### Progress report: pressure and the mean nearest-neighbour distance of PbZrO3 (Amm2)

My target is a mean nearest-neighbour distance of 2.0789 Å for PbZrO3 (Amm2), with a tolerance of 0.0007 Å. I vary the pressure and calculate each setting with PBEsol in Quantum ESPRESSO. My runs are restricted to 0, 1.5, 3 and 6 GPa.

My first calculation was at 0 GPa. The result is 2.0931 Å. The value so far was too high. Since pressure usually brings the atoms closer together, I moved to 3 GPa, on the side this points to, and obtained 2.0863 Å.

Drawing a straight line through the last two results, I estimate the target at roughly 6.3 GPa. I ran the closest available setting, 6 GPa, and got 2.0792 Å. Since this is within the tolerance, no further runs were needed.